Choice of biaxial strain in the (100) plane for a required band gap in Ta2O5 (Cmmm)

For Ta2O5 (Cmmm), which biaxial strain in the (100) plane gives a band gap of 2.81 eV within 0.01 eV? Calculations with MVS in VASP 6.6.1 answer this. The input structures had already been relaxed using HSE06. Runs are possible at 0, +1.2, +2.4 and +3.6 % only.

First run, at 0 %: 2.95 eV.

The first run used a setting at the end of the range. Its result was too high. Only settings on one side remain. The next run uses +1.2 %. It gives 2.94 eV.

Still short of the target. We continue in the same direction to +2.4 % and get 2.89 eV.

By a straight line through the last two results, the target lies at about +4.3 %. Closest setting: +3.6 %. It gives 2.81 eV.

The result is close enough to 2.81 eV. The search ends here, after four runs.